## Finding the biaxial strain in the (11-20) plane that gives MgZnCdO3 (P3m1) the wanted strain normal to the plane

We look for the biaxial strain in the (11-20) plane that gives MgZnCdO3 (P3m1) a strain normal to the plane of -1.72 %, within 0.20 %. Each run is a PBEsol calculation in VASP 6.6.1. The available settings are -2, -1, +1 and +2 %. No other values can be used.

The search starts at -2 %, with a result of 1.91 %. So far the result is too high. We use a known fact here: a crystal that is stretched in a plane usually gets thinner across it. This points to +1 %, which gives -0.86 %.

A straight line through the last two runs reaches the target at about +1.9 %. The nearest available setting is +2 %. It gives -1.65 %. That meets the target of -1.72 %. No more runs are needed.